The task is to find the pressure that brings the Debye temperature of W (bcc) to 335.78 K, within 0.60 K. Each run uses PET-OMAD-S in UPET 0.3.1. Only the settings 0, 2, 4 and 8 GPa are available for this search.

The initial setting is 0 GPa, and the result is 329.37 K. The opening run takes the outermost setting and falls short of the target. No setting lies further out, so the next candidate is 2 GPa. It gives 332.62 K. A linear estimate from the last two runs puts the target near 3.9 GPa. The run at 4 GPa, the closest setting available, gives 335.85 K. This result is close enough to 335.78 K, and the search ends after three runs.